### The density of Cu3Ag3Sn2 (Pmm2) as a function of biaxial strain in the (100) plane: locating a target value

Our question concerns Cu3Ag3Sn2 (Pmm2): which biaxial strain in the (100) plane yields a density of 9.503 g/cm³ within 0.010 g/cm³? We proceed by running PET-MAD-S 1.6 calculations in UPET 0.3.1. Since calculations could be done at -1.5, -0.75, 0, +0.75 and +1.5 % only, the question must be answered among these values.

Starting at 0 %, we find 9.431 g/cm³. At present the result is too low. We know that stretching a crystal usually lowers its density, and this points towards −1.5 %. That setting gives 9.562 g/cm³. Drawing a straight line through the last two results, we expect the target near −0.82 %. We therefore run at −0.75 %, the closest available setting, and obtain 9.501 g/cm³. The result is therefore acceptable and no further runs are needed.